### Picking a candidate from films that contain gallium with a given surface energy

The question is which of 11 films that contain gallium has a surface energy of 2.077 J/m², within 0.030 J/m². The surface energy is calculated with r2SCAN in VASP, one candidate at a time.

Previous calculations have already provided the mean nearest-neighbour distance of all candidates, as shown here:

| candidate | crystal structure | film | mean nearest-neighbour distance (Å) |
|---|---|---|---|
| AlGa4P5(11-20) | R3m | 7.7 Å | 2.33 |
| AlGa4Sb2As3(11-20) | R3m | 4.1 Å | 2.46 |
| AlGaSbAs(11-20) | P3m1 | 6.3 Å | 2.48 |
| GaInAs2(100) | Pmn2_1 | 8.3 Å | 2.48 |
| GaCuTe2(110) | I-42d | 4.2 Å | 2.53 |
| GaP(001) | rock salt | 7.6 Å | 2.52 |
| GaTlTe2(100) | I4/mcm | 12.5 Å | 2.85 |
| GaN(110) | rock salt | 10.5 Å | 2.04 |
| NaGa4(100) | I4/mmm | 8.4 Å | 2.67 |
| Al4GaAsP4(010) | Cm | 7.8 Å | 2.34 |
| Ga2InAs3(010) | Imm2 | 6.2 Å | 2.48 |

A rule of thumb from earlier work on films that contain gallium: where the mean nearest-neighbour distance is larger, the surface energy is mostly lower. This guides the choice here. I started with AlGa4Sb2As3(11-20), which gives 0.481 J/m². That is too low, so the next candidate should have a smaller mean nearest-neighbour distance: GaN(110), with 2.04 Å. It gives 2.095 J/m². So this crystal is the one, found after two runs.